Which of 11 films with (110) faces has an ionisation energy of 7.3 eV, within 0.1 eV? To find out, the ionisation energy is calculated with PBE in GPAW 26.7.0, one candidate at a time. Each candidate's band gap has been calculated before, and those values are collected below.

```
candidate      crystal structure                    film  band gap (eV)
GaAlP2(110)                I-42d                   9.6 Å          1.076
ZrTiO4(110)               Pmc2_1                  10.8 Å          3.105
Zn2TeSe(110)                   –  9 Å, Se at the surface          1.331
CdS(110)             zinc blende                  14.5 Å          1.414
SiGeSn2(110)                Imm2        12.4 Å, H-capped          0.587
InN(110)             zinc blende                  10.7 Å          0.408
TaAlO4(110)               I4_1md                   9.2 Å          2.829
Al3PN2(110)               Cmc2_1                  15.1 Å          2.367
NaCl(110)              rock salt                  12.1 Å          4.311
In2Si2O7(110)               C2/m                   5.2 Å          1.934
GaN(110)                       –  8 Å, Ga at the surface          1.439
```

The choice is guided by a trend seen in earlier results for films with (110) faces: those with a larger band gap mostly have a higher ionisation energy as well.

1. To start with, TaAlO4(110) is calculated and gives 8.0 eV.
2. That is too high, so the next candidate should have a smaller band gap: In2Si2O7(110), with 1.934 eV. It gives 7.2 eV.

That falls inside the tolerance, so this is the crystal the search set out to find.